The goal is a volume per atom of 17.49 Å³ for Nb2ReMoS8 (Pmm2), give or take 0.02 Å³. The question is what strain along [100] under uniaxial stress gets there. We use PBE+D3(BJ) calculations in VASP 6.6.1 to find out. Runs were possible at a fixed set of settings only. These were -1.6, -0.8, 0, +0.8 and +1.6 %.

We start at +0.8 %. The result is 17.79 Å³. The search tries −0.8 % next and gets 17.60 Å³. The reason for this choice is simple. The value was too high, and stretching a crystal usually gives it more volume. A straight line through the last two runs hits the target at about −1.73 %. The nearest available setting is −1.6 %. It gives 17.50 Å³. That meets the target of 17.49 Å³, so the search is over.

Here are all the runs from this search, in the order they were carried out.

```
strain (%)  volume per atom (Å³)
0.8                        17.79
−0.8                       17.60
−1.6                       17.50
```